For InP (zinc blende), the strain along [111] under uniaxial stress giving a mean nearest-neighbour distance of 2.531 Å, within 0.001 Å, is located through PBEsol calculations in GPAW 26.7.0. The answer must come from runs at -2, -1, 0, +1 and +2 %, since these are the only settings that can be computed.

The search begins at 0 %, with a result of 2.542 Å. The current value is too high, and stretching a crystal usually moves its atoms apart. The search therefore moves to −2 %. The result there is 2.521 Å.

A straight-line estimate gives about −1.0 %. The nearest setting, −1 %, yields 2.531 Å. That meets the target within the tolerance. The search stops here after three runs.